## Screening crystals of space group P2_1/c for a target minimum direct gap

Task: find which of 14 crystals of space group P2_1/c has a minimum direct gap of 3.1 eV, within 0.2 eV. The minimum direct gap is calculated for one candidate at a time with r2SCAN in VASP 6.6.1. Crystal structures come from a prior relaxation with LDA. Known mean atomic mass for all candidates:

```
candidate	mean atomic mass (u)
Ba3Sn2As4	105.46
ZrO2	41.07
La2HfPbO6	75.95
SiTe2O6	42.14
FeAsS	54.28
WAs2O7	44.57
SrSnS2	67.61
ZrHfO4	55.62
SrLa2HfO6	63.99
HfO2	70.16
LaTaO4	63.98
BaSnS2	80.04
SiSe2O6	31.34
PdPtSe2S2	87.26
```

In earlier results on crystals of space group P2_1/c, mean atomic masses and minimum direct gaps mostly move in opposite directions, a higher mean atomic mass going with a smaller minimum direct gap. The search relies on this.

First, SrLa2HfO6 is calculated. Its minimum direct gap is 5.2 eV. To lower the result, PdPtSe2S2 is tried, with a higher mean atomic mass of 87.26 u. It gives 0.8 eV. The linear estimate from the last two results is a mean atomic mass of about 75.10 u. The closest candidate left is La2HfPbO6, at 75.95 u, which gives 3.2 eV. This is the crystal being looked for. The search ends after three runs.